What shear strain between [001] and [110] gives BaSnO3 (cubic perovskite) the minimum optical phonon frequency we want?

At which shear strain between [001] and [110] does the minimum optical phonon frequency of BaSnO3 (cubic perovskite) reach 107.47 cm⁻¹, give or take 0.60 cm⁻¹? Calculations with PBE+D3(BJ)-ATM in the unnamed code can answer that. Results can be obtained for 0, +1.2, +2.4 and +3.6 % and nothing in between.

To begin with, a run at 0 % gives 119.95 cm⁻¹. The opening run sat at one end of the range of settings, and its value was too high. With only one direction left to explore, we move to +1.2 %, which produces 115.81 cm⁻¹. The last two runs, joined by a straight line, reach the target at roughly +3.6 %. So the next run is at +3.6 %, the nearest setting available, giving 107.23 cm⁻¹. That is close enough, and the search ends.